Finding the share of Ag replaced by Co that gives Ag (fcc) a chosen net spin moment per atom

For Ag (fcc), what share of Ag replaced by Co gives a net spin moment per atom of 0.614 μB within 0.100 μB? Calculations with LDA, done in FLEUR MaX-R8.1, will tell us. Before these calculations, the structures had been relaxed with another method, PBEsol. Only a fixed set of settings is available for the runs, namely 25, 50, 75 and 100 %.

The first run, at 75 %, gives 1.237 μB.

The result lies above the target, but from a single run the right direction is unknown. A run at 25 % gives 0.351 μB.

Drawing a straight line through the last two results, we expect the target near 40 %. We take the closest setting we can, 50 %, and get 0.826 μB.

Here the search stops without success. Settings 25 % and 50 % sit next to each other, and their results fall on either side of 0.614 μB, but neither is close enough. The nearer one is 50 %, which gave 0.826 μB. Drawing a straight line between the two results puts the target at roughly 39 %.